Crystals of three elements: which one has the wanted effective hole mass

This search covers 12 crystals of three elements. The goal is an effective hole mass of 4.109 mₑ, within 0.100 mₑ. Each candidate is calculated in turn with r2SCAN+rVV10 in VASP 6.6.1. Geometries were taken from an r2SCAN relaxation done beforehand. Each candidate has a known band gap from previous calculations. The table shows these values.

| candidate | band gap (eV) |
|---|---|
| Y12SiO20 (I23) | 3.4 |
| Sr4Sb2O (I4/mmm) | 1.3 |
| Ca3SeS2 (P-6m2) | 2.3 |
| CsPbBr3 (Pnma) | 3.2 |
| Y2CdSe4 (spinel) | 1.1 |
| Sc5Al3N8 (P-6m2) | 1.7 |
| SnSiO4 (I4_1md) | 3.2 |
| WPbO4 (P2_13) | 4.8 |
| TlSbO3 (R-3) | 2.9 |
| PbTiO3 (cubic perovskite) | 1.9 |
| TiZnN2 (P3m1) | 1.4 |
| ZnSiO3 (Imm2) | 3.2 |

Candidates are chosen with one trend in mind. In earlier results for crystals of three elements, those with a larger band gap mostly show a larger effective hole mass.

First, Sc5Al3N8 is calculated. It gives 0.404 mₑ. This lies below the target. Next is WPbO4, whose band gap is larger, at 4.8 eV. Its result is 4.215 mₑ. This lies above the target. Next is Y12SiO20, whose band gap is smaller, at 3.4 eV. Its result is 1.735 mₑ. The search stops with no crystal found. To fit, a crystal would need a band gap of at least 3.4 eV and at most 4.8 eV. This follows from the results of three runs and from the rule used to pick candidates. No remaining candidate has such a band gap. The nearest value came from WPbO4, which has 4.215 mₑ.